For Ta4Ru2C3N3 (P-62m), the strain normal to the plane is to be brought to -0.9 %, within 0.2 %, by varying the biaxial strain in the (10-10) plane. Calculations with PBEsol in VASP supply the values. Runs can be performed at -3, -1.5, +1.5 and +3 % and at no other settings.

At -1.5 %, the starting point, the result is 1.1 %. It is established that a crystal that is stretched in a plane usually gets thinner across it. With the value so far too high, the search continues at +1.5 %. The result is -1.0 %. The target was -0.9 %. This result is within the tolerance, so no further run is needed. An interpolation between the runs places the exact value of -0.9 % near +1.36 %.